The question addressed here is which of 10 crystals that contain tin has a band gap of 0.678 eV, within 0.100 eV. The band gap is calculated with HSE06@PBE in GPAW, one candidate at a time. The calculations were performed on structures relaxed beforehand with PBEsol. The table below lists the candidates together with their mean atomic masses, which are already known.

| candidate | structure | mean atomic mass (u) |
|---|---|---|
| SiSn3O8 | P2 | 42.7 |
| Zn2SiSnN4 | Pc | 41.7 |
| SrZr2SnO6 | Amm2 | 48.5 |
| Zr2HfSnSe8 | I-4 | 92.6 |
| Mg4Si2GeSnO12 | P1 | 26.8 |
| Cs2Sn2I3Cl3 | P-4m2 | 99.0 |
| Mg4SiSnO8 | P3m1 | 26.6 |
| Hf4SiGeSn2O16 | P-4m2 | 54.5 |
| Sn2TeO5 | C2/c | 55.6 |
| Cd4Sn2Te3Se3 | P3m1 | 108.9 |

In earlier results for crystals that contain tin, the mean atomic mass and the band gap mostly move in opposite directions: a higher mean atomic mass goes with a smaller band gap. This is used to select candidates.

For SiSn3O8, the first candidate, the calculated band gap is 3.450 eV.

As the value exceeds the target, the next candidate is chosen with a higher mean atomic mass. This is Cs2Sn2I3Cl3 (99.0 u), which yields 0.610 eV.

The result matches the target of 0.678 eV, so this is the crystal that was looked for.